For AlGaIn2P4 (R3m), the biaxial strain in the (0001) plane that gives a band gap of 2.314 eV, within 0.010 eV, is sought with PBE0 calculations in VASP 6.6.1. Structures were relaxed beforehand with r2SCAN. Only the settings -1.6, -0.8, 0, +0.8 and +1.6 % are available for runs.

Starting at 0 % gives 2.383 eV. That is too high, and one run does not show which way to go. A second run at +0.8 % gives 2.320 eV. This is within tolerance of the target, 2.314 eV, and the search ends after two runs.